## Identifying, among sheets that contain arsenic, a crystal with a specified density of states near the Fermi level

Which of 15 sheets that contain arsenic has a density of states near the Fermi level of 0.56 states/eV per atom, to within 0.03 states/eV per atom? To answer this, the density of states near the Fermi level is calculated with PBE+D3(BJ) in VASP for one candidate at a time. The table below lists the mean nearest-neighbour distance of each candidate, taken from earlier calculations.

| candidate | form | mean nearest-neighbour distance (Å) |
|---|---|---|
| Sc2Bi2As3I3 | 2 layers | 2.80 |
| RhAsI | 3 layers | 2.55 |
| AuBiAsCl | 3 layers | 2.76 |
| AuBiAsBr | 3 layers | 2.81 |
| Bi2Sb2As3Br3 | 2 layers | 2.72 |
| ScCuAsCl | single layer | 2.47 |
| Al2SbAs | 3 layers | 2.61 |
| IrAsI | single layer | 2.56 |
| ZrHfAs2Br2 | single layer | 2.68 |
| Fe2AsI | single layer | 2.49 |
| V2AsPS6 | 2 layers | 2.23 |
| W4As3Te2I3 | 2 layers | 2.64 |
| MoAsI | 5 layers | 2.63 |
| Ga2SbAs | 3 layers | 2.66 |
| TaAsCl | single layer | 2.59 |

Previous results for sheets that contain arsenic indicate that the density of states near the Fermi level is mostly lower where the mean nearest-neighbour distance is larger. This relation informs the selection.

1. The search begins with TaAsCl, whose density of states near the Fermi level is calculated to be 0.48 states/eV per atom.
2. Since the value falls short of the target, the next candidate should have a smaller mean nearest-neighbour distance. The choice falls on RhAsI (2.55 Å), which gives 0.56 states/eV per atom.

The calculation for RhAsI gives 0.56 states/eV per atom, which meets the target after two runs.